The question was which of 10 crystals of space group Cc had a formation energy of −1.049 eV/atom, within 0.050 eV/atom. We calculated the formation energy one candidate at a time, with PBEsol in VASP.

Earlier calculations gave the mean nearest-neighbour distance of each candidate. The table lists them.

```
candidate  mean nearest-neighbour distance (Å)
BiSbTe3                                   2.94
Hg2SeS                                    2.58
Al2S3                                     2.23
SiGeAs2O                                  1.98
Hf2SiN4                                   1.87
Zr2N2O                                    2.06
SrCaInPd2                                 2.87
Cd4SnS6                                   2.47
Ga2Se3                                    2.39
PdPtSiGe                                  2.46
```

Earlier results for crystals of space group Cc showed a pattern. Those with a larger mean nearest-neighbour distance mostly had a higher formation energy. This guided the choice.

First came Cd4SnS6. Its formation energy was −0.499 eV/atom. Too high. The next candidate needed a smaller mean nearest-neighbour distance. Al2S3 had 2.23 Å and gave −1.058 eV/atom. That was within the tolerance, so this crystal was the one sought. No more crystals were tried.